The target is a volume per atom of 22.1 Å³ for MgZn2CdS4 (P3m1), with a tolerance of 0.1 Å³. The setting varied is biaxial strain in the (0001) plane. Each run is a SevenNet-0 calculation in SevenNet 0.13.0. Only -2, -1, 0, +1 and +2 % can be used as settings.

The first calculation is done at -2 %. It gives 21.8 Å³.

So far the result is too low. Since stretching a crystal usually gives it more volume, the search moves to -1 %. The value there is 22.1 Å³. This is within the tolerance of the target. The search ends.